Which biaxial strain in the (001) plane brings the volume per atom of GaCuW2O8 (P2) to 10.893 Å³, within 0.030 Å³? Calculations with MACE-MPA-0 in MACE 0.3.16 can answer this. Calculations can only be run at the following settings: -4.5, -3, -1.5 and 0 %.

At 0 %, the calculation gives 11.412 Å³. At this point the result is too high. It is known that stretching a crystal usually gives it more volume, so the search moves to -3 %. This gives 11.059 Å³. Linearly, the target would be reached at about -4.4 %. The nearest setting available is -4.5 %, and it yields 10.892 Å³. This lies within the tolerance, so the search ends here.